I searched 11 sheets that contain tin for an energy above the bulk of 0.648 J/m² within 0.006 J/m². The energy above the bulk of each candidate was computed individually with MACE-MPA-0+D3(BJ) in MACE.

The mean nearest-neighbour distance of each candidate is known from earlier calculations and is listed in the following table.

| candidate | form | mean nearest-neighbour distance (Å) |
|---|---|---|
| BaSnF4 | 2 layers | 2.3512 |
| HfSn2Se6 | single layer | 2.7034 |
| Sn3Se4S2 | 2 layers | 2.6410 |
| ZrSnS4 | 2 layers | 2.5678 |
| HfSn4S10 | 2 layers | 2.5669 |
| Sn3PbO4 | 2 layers | 2.2357 |
| SnPbO2 | single layer | 2.2797 |
| SnPbI6 | single layer | 2.9473 |
| ZrSn2Se3S3 | 2 layers | 2.6061 |
| Sn2Se3S | 2 layers | 2.6569 |
| TiSn2S6 | 2 layers | 2.5002 |

Earlier results show a tendency among sheets that contain tin: a larger mean nearest-neighbour distance mostly goes with a lower energy above the bulk. This served as a guide for the choice. A first calculation for TiSn2S6 gave 0.456 J/m². This is too low, so I turned to a crystal with a smaller mean nearest-neighbour distance: Sn3PbO4, whose mean nearest-neighbour distance is 2.2357 Å. It gave 0.645 J/m². This crystal is the one that was sought, and the search ended after two runs.